Screening crystals of three elements for a set value of density

Which of 17 crystals of three elements has a density of 10.395 g/cm³, within 0.300 g/cm³? The density is calculated with CHGNet 0.3.0 in the chgnet package, one candidate at a time. The table gives the known mean atomic mass for every candidate.

```
candidate,structure,mean atomic mass (u)
NdFeNi4,P-6m2,72
ScNiP,half-Heusler,45
SrCuO2,Cmcm,46
Ta3SiGe5,C2,104
Si3Ge4Sn,Amm2,62
Ca2SiO4,Pnma,25
ZrTi2C3,P-3m1,37
Zn2SeS,R3m,60
Al3InP4,P3m1,40
TiVO3,R3c,29
ZrGaCo2,Heusler,70
TiWO5,Amm2,45
IrWO4,I4_1md,73
AlGa2N3,P3m1,35
Ta4MoC5,R-3m,88
MnInF4,P-43m,41
MnCoNi2,Pmmm,58
```

Previous results for crystals of three elements relate the two properties. Those with a higher mean atomic mass mostly have a higher density, and this directs the choice.

The calculation for NdFeNi4, the first candidate, yields 8.425 g/cm³.

This is too low, so a crystal with a higher mean atomic mass is next: Ta4MoC5, with 88 u. It gives 13.151 g/cm³.

Joining the last two results by a straight line gives a mean atomic mass of about 79 u for the target. IrWO4, whose mean atomic mass is 73 u, is the nearest remaining choice and gives 10.532 g/cm³.

The target was 10.395 g/cm³. This crystal meets it within the tolerance, so the search stops here.